The aim is to find, among 13 sheets that contain indium, one with a minimum direct gap of 1.29 eV (tolerance 0.06 eV). Each candidate is calculated in turn with LDA in CP2K. Earlier calculations give the mean nearest-neighbour distance of each candidate:

\begin{tabular}{lrr}
\hline
candidate & form & mean nearest-neighbour distance (Å) \\
\hline
InSbTe2Se & 2 layers & 2.89 \\
GaInTe2 & single layer & 2.66 \\
GaInS2 & 2 layers & 2.41 \\
InBr3 & single layer & 2.67 \\
InTe & turned 180°, Te over a hollow & 2.78 \\
InS & single layer & 2.50 \\
InSbSe3 & 2 layers & 2.74 \\
In2SeS & turned 180°, S over Se & 2.56 \\
Ga5InTe6 & single layer & 2.55 \\
GaIn5S6 & single layer & 2.44 \\
InSe & parallel, Se over Se & 2.62 \\
InGeBiTe4 & single layer & 2.94 \\
GaInTeSe & 4 layers & 2.60 \\
\hline
\end{tabular}

Earlier results for sheets that contain indium show that those with a larger mean nearest-neighbour distance mostly have a smaller minimum direct gap, which guides the choice. For InTe, the first candidate, the result is 0.98 eV. Since the value is too low, we pick InSbSe3 with its smaller mean nearest-neighbour distance (2.74 Å) and obtain 0.73 eV. With InSbSe3, the value went the wrong way, which shows that the mean nearest-neighbour distance is not the only factor. We go on. Since the value is too low, we pick InSe with its smaller mean nearest-neighbour distance (2.62 Å) and obtain 1.26 eV. That matches 1.29 eV within tolerance, and this crystal is the one looked for, found after three runs.